Sought: the strain along [100] under uniaxial stress that gives Sr2TiRuO6 (I4/m) a volume per atom of 12.09 Å³, within 0.01 Å³. All runs were made with PBE in the unnamed code. No settings other than -4.5, -3, -1.5 and 0 % were considered in the calculations.

The first run, at 0 %, gives 12.26 Å³.

The next run used -3 %, which gave 12.09 Å³. This setting was chosen on the side indicated by physics, since stretching a crystal usually gives it more volume and the preceding value was too high.

The deviation from the target is within the tolerance. The search was therefore closed.